At which biaxial strain in the (001) plane does the mean nearest-neighbour distance of InCuSe2 (I-42d) reach 2.515 Å, within 0.001 Å? We answer this with calculations using SevenNet-l3i5 in SevenNet. Runs can be done at 0, +1, +2 and +3 %, and at no other setting.

We start at 0 %. The result is 2.497 Å.

The next run uses +1 % and gives 2.503 Å. This choice follows from two facts: the value so far is too low, and stretching a crystal usually moves its atoms apart.

A linear estimate from the last two runs puts the target near +3.0 %. We use the closest available setting, +3 %. It gives 2.515 Å.

No further runs are needed, because this value is within the tolerance. In total, the search took three runs.